**The uniaxial stress of SnSiO4 (Cmmm) as a function of strain along [001] under uniaxial stress, and where it meets the target**

To see at which strain along [001] under uniaxial stress SnSiO4 (Cmmm) attains a uniaxial stress of 1.87 GPa, within 0.30 GPa, we run a sequence of calculations with PBE in VASP. We should keep in mind that runs can only be made at the following settings: -1, -0.5, +0.5 and +1 %.

The first calculation is done at -1 %. It gives -3.62 GPa. The value so far is too low. Since more stretching needs more tensile stress, the next setting should lie on the side this indicates, and so we take -0.5 %, which gives -1.76 GPa. A linear estimate from the last two runs puts the target at roughly +0.48 %. The nearest setting is +0.5 %, which gives 1.70 GPa. The result is close enough to the target of 1.87 GPa, and no further runs are needed.

For reference, all of these runs are collected here in the order they were carried out.

| strain (%) | uniaxial stress (GPa) |
|---|---|
| -1 | -3.62 |
| -0.5 | -1.76 |
| 0.5 | 1.70 |